Target: a band gap of 4.112 eV within 0.200 eV, among 8 crystals that contain cadmium. Each candidate is calculated in turn with r2SCAN in Quantum ESPRESSO 7.5. Prior structure relaxation: PBE. Known mean atomic mass of each candidate:

```
candidate         mean atomic mass (u)
MgZn2CdS4 (P3m1)                    49
Li6CdCl8 (Fm-3m)                    29
BaCd3O4 (Pm-3m)                     67
CdS (wurtzite)                      72
BaCdO2 (P4/mmm)                     70
MnCd2NiS4 (P3m1)                    58
Cd2HgS3 (P3m1)                      87
CdPdO2 (Pmna)                       63
```

Previous results for crystals that contain cadmium mostly pair a higher mean atomic mass with a smaller band gap, and candidates are chosen accordingly.

CdPdO2 first. Its band gap comes out as 1.060 eV. Below the target, so a lower mean atomic mass is tried next. Li6CdCl8, at 29 u, gives 4.688 eV. The value is above the target, so the next candidate has a higher mean atomic mass. This is MgZn2CdS4 (49 u), which gives 2.034 eV. After three runs, the search stops without a result. Its rule and the values found so far call for a mean atomic mass between 29 u and 49 u, and no candidate left to try lies in that range. The closest value, 4.688 eV, belongs to Li6CdCl8.